Goal: a formation energy of -1.658 eV/atom, within 0.090 eV/atom, among 12 crystals that contain aluminium. Method: HSE06 in VASP 6.6.1, applied to one candidate after another. The following table lists the volume per atom of the candidates. All values come from earlier calculations.

```
candidate    structure  volume per atom (Å³)
AlGa2As2P         Imm2                  22.0
MgAlGaO4          Imma                   9.9
YScAlInN4         P2/m                  11.6
LaAlS3            R-3c                  20.3
LaAlO3            R-3c                  10.8
Mg2AlAgS4         Aem2                  22.1
AlGa3Ag4Se8         C2                  25.0
AlGaAu2Se4         I-4                  24.4
AlGaAg2O4        P-3m1                  11.6
Al3As2P          I-4m2                  22.0
Al2CuAgO4        P-6m2                  10.5
Al2Ga4Sb3P3       P3m1                  24.5
```

Among crystals that contain aluminium, a larger volume per atom mostly goes with a higher formation energy. Earlier results show this. It guides which candidate to try next. We calculate AlGaAu2Se4 first. Its formation energy is -0.519 eV/atom. The result is too high. LaAlS3 has a smaller volume per atom, namely 20.3 Å³. It comes out at -1.718 eV/atom. The target was -1.658 eV/atom. This crystal meets it, so the search stops here.